We search 11 nitrogen-doped crystals for a maximum gap near the Fermi level of 0.828 eV, within 0.070 eV. Candidates are calculated one by one with PBEsol in the unnamed plane-wave code. Each candidate's change in volume per atom, taken from earlier calculations:

```json
[
  {"candidate": "AlGaO3", "crystal structure": "Cc", "defect": "N-doped, cell of 40 atoms", "change in volume (%)": 0.86},
  {"candidate": "K6Si2O7", "crystal structure": "P2_1/c", "defect": "N-doped, cell of 30 atoms", "change in volume (%)": 0.96},
  {"candidate": "ZnSnP2", "crystal structure": "I-42d", "defect": "N-doped, cell of 32 atoms", "change in volume (%)": -3.09},
  {"candidate": "NaCu7O4", "crystal structure": "C2/m", "defect": "N-doped, cell of 24 atoms", "change in volume (%)": -0.47},
  {"candidate": "BaTi2PbO6", "crystal structure": "I4mm", "defect": "N-doped, cell of 40 atoms", "change in volume (%)": 0.84},
  {"candidate": "ScInCu2O4", "crystal structure": "C2/m", "defect": "N-doped, −0.75% biaxial strain in the (001) plane, cell of 32 atoms", "change in volume (%)": 0.20},
  {"candidate": "MgZnO2", "crystal structure": "R-3m", "defect": "N-doped, −1.5% biaxial strain in the (0001) plane, cell of 52 atoms", "change in volume (%)": 0.24},
  {"candidate": "SrTiO3", "crystal structure": "P4/mmm", "defect": "N-doped, +1.5% biaxial strain in the (001) plane, cell of 30 atoms", "change in volume (%)": 0.58},
  {"candidate": "ZnSe2O5", "crystal structure": "Pbcn", "defect": "N-doped, cell of 32 atoms", "change in volume (%)": 0.16},
  {"candidate": "BaTiO3", "crystal structure": "Pmm2", "defect": "N-doped, +0.8% biaxial strain in the (100) plane, cell of 40 atoms", "change in volume (%)": 0.38},
  {"candidate": "Ca2GeO4", "crystal structure": "P2_1/c", "defect": "N-doped, cell of 28 atoms", "change in volume (%)": 0.82}
]
```

For nitrogen-doped crystals, earlier results show that a larger change in volume per atom mostly goes with a larger maximum gap near the Fermi level. This guides the choice.

The first calculation, for N-doped BaTi2PbO6, gives a maximum gap near the Fermi level of 1.123 eV. Since the value is too high, the next candidate has a smaller change in volume per atom. That is N-doped BaTiO3, with 0.38 %. Its result is 1.005 eV. The last two results, joined by a straight line, point to a change in volume per atom of about -0.31 %. Nearest among the remaining crystals is N-doped NaCu7O4, with -0.47 %. Its result is 0.853 eV. So this crystal is the one. The search took three runs.